# LiMg14SbO16 (P4/mmm): control of the mean nearest-neighbour distance by variation of the biaxial strain in the (110) plane

The biaxial strain in the (110) plane at which the mean nearest-neighbour distance of LiMg14SbO16 (P4/mmm) reaches 2.060 Å, within 0.001 Å, is determined from calculations with PET-OMAD-S in UPET 0.3.1. The set of settings for which runs are possible is limited to -1.5, -0.75, 0, +0.75 and +1.5 %.

Starting at 0 %, the calculation yields 2.065 Å.

It is known that stretching a crystal usually moves its atoms apart. With the value so far too high, -0.75 % was therefore calculated next, giving 2.059 Å. This is within the tolerance of the target, 2.060 Å, and the search was ended after two runs.